Calculations with PBEsol in the unnamed code, done for one candidate at a time, are used to find which of 13 films that contain hafnium has a density of states near the Fermi level of 0.745 states/eV per atom, within 0.040 states/eV per atom. From earlier calculations, the mean nearest-neighbour distance of every candidate is already known, as listed below.

```
candidate         crystal structure                     film  mean nearest-neighbour distance (Å)
HfVO4(010)                        –   13 Å, O at the surface                                 1.92
Hf13Ta2Si10(101)                  –   8 Å, Ta at the surface                                 2.58
HfTi(010)                        Cm                    6.1 Å                                 2.81
HfN(001)                  rock salt                    9.0 Å                                 2.18
HfTiCN(11-20)                   R3m                    7.8 Å                                 2.09
Hf4BiAsP2(11-20)              P-6m2                    5.6 Å                                 2.53
Hf3N2(11-20)                   R-3m                   11.2 Å                                 2.17
Zr2Hf13Si10(101)                  –   8 Å, Zr at the surface                                 2.60
ZrHfAg(001)                       –  12 Å, Hf at the surface                                 2.94
ZrHfSi2(100)                 Pmn2_1                    3.8 Å                                 2.55
HfVB2(100)                   Pmn2_1                    9.2 Å                                 2.03
HfTa2Nb2C5(010)                  Cm                    4.5 Å                                 2.15
Zr3Hf4NbSi8(001)                  –  12 Å, Nb at the surface                                 2.54
```

In earlier results for films that contain hafnium, those with a larger mean nearest-neighbour distance were mostly the ones with a higher density of states near the Fermi level. This is used to pick the next candidate. A first calculation, for Zr3Hf4NbSi8(001), yields a density of states near the Fermi level of 0.505 states/eV per atom. The next candidate, HfTi(010), has a larger mean nearest-neighbour distance (2.81 Å), as the last result was too low. It gives 1.259 states/eV per atom. Linear estimate from the last two results: a mean nearest-neighbour distance of about 2.63 Å. Nearest among those left is Zr2Hf13Si10(101) with 2.60 Å. Its result is 0.824 states/eV per atom. From a linear estimate through the last two results, the target lies near a mean nearest-neighbour distance of 2.56 Å. The closest remaining candidate is ZrHfSi2(100), at 2.55 Å, which gives 0.601 states/eV per atom. Too low. Moving to a larger mean nearest-neighbour distance, the next choice is Hf13Ta2Si10(101) (2.58 Å), which yields 0.723 states/eV per atom. This is the crystal that was looked for, and the search ends here.